Locating the pressure that yields a desired lattice parameter a for BaZrAl4Au4 (P4mm)

At which pressure does the lattice parameter a of BaZrAl4Au4 (P4mm) reach 4.302 Å, within 0.006 Å? We answer this with MACE-MPA-0 calculations in MACE 0.3.16. No setting other than 0, 2, 4, 6 and 8 GPa can be sampled.

A first calculation at 0 GPa returns 4.388 Å. 4 GPa is chosen next because the value is too high and pressure usually shortens the lattice parameters. This run gives 4.328 Å.

A linear estimate from the last two points places the target near 5.7 GPa. We run the closest setting, 6 GPa, and obtain 4.300 Å. The result is close enough to the target of 4.302 Å, so no further runs are needed.